At which share of Ca replaced by Pb does the volume per atom of CaF2 (fluorite) equal 15.38 Å³, within 0.20 Å³? The question is answered by PBEsol calculations in SIESTA 5.4.2. The admissible settings for a run are limited to 0, 25, 50, 75 and 100 %.

Starting at 25 %, the calculation gives 14.33 Å³. This value is too low, and a single run does not show which way to go. A second run is therefore made at 75 %, giving 16.23 Å³. Drawing a straight line through the two latest results gives about 53 % for the target. The run is made at 50 %, the nearest available setting, and yields 15.24 Å³. This satisfies the tolerance. In total the search comprised three runs.